Here the question is which of 10 crystals that contain antimony gives a band gap of 6.3 eV. A deviation of 0.1 eV is allowed. The band gap is calculated candidate by candidate, using r2SCAN+D3(BJ)-ATM in the unnamed code. Earlier calculations give the formation energy of each candidate. The table lists them.

| candidate | structure | formation energy (eV/atom) |
|---|---|---|
| In4Bi3Sb | P-43m | -0.0896 |
| Ga4In4BiSb3As4 | R3m | -0.2608 |
| RbSbF6 | R-3 | -2.8063 |
| Ga5SbAs4 | Imm2 | -0.3838 |
| Al2InBSb4 | R3m | 0.0844 |
| In3Sb2As | P3m1 | -0.2315 |
| In6Sb2As3P | Cm | -0.0848 |
| Al2GaIn2Sb5 | R3m | -0.2008 |
| Zn3Ga3SbAs2S3 | Cm | -0.6286 |
| Al2InSbP2 | P3m1 | -0.4138 |

Earlier results cover crystals that contain antimony. In them, the band gap is mostly smaller where the formation energy is higher. This helps decide which candidate to try.

Ga4In4BiSb3As4 is calculated first. The result is 0.0 eV. That is too low. So the next crystal should have a lower formation energy. The choice is RbSbF6, with a formation energy of -2.8063 eV/atom. It gives 6.3 eV. This is the crystal we were looking for.